## Selecting a crystal from elemental crystals by its bulk modulus

Using EAM in LAMMPS, I calculate the bulk modulus of 14 elemental crystals one at a time until one reaches 321 GPa within 10 GPa.

I list below the known volume per atom of the candidates, as obtained in earlier calculations.

```
candidate	structure	volume per atom (Å³)
Zr	fcc	23.3
Re	hcp	14.7
Pd	hcp	14.8
Ag	fcc	17.1
Pd	P6_3/mmc	14.8
Pt	R-3m	15.1
Mg	P6_3/mmc	22.7
Mg	C2/m	22.7
Ru	fcc	14.3
Ag	P6_3/mmc	17.2
Zr	hcp	23.4
Mo	bcc	15.6
Au	hcp	17.0
Pd	fcc	14.7
```

For elemental crystals, earlier results link a larger volume per atom to a lower value of bulk modulus in most cases. I pick candidates with this in mind. I start with Pd (fcc), which gives 195 GPa. Below the target. A crystal with a smaller volume per atom comes next, Ru with 14.3 Å³, giving 326 GPa. That matches the target of 321 GPa within the tolerance, and I stop after two runs.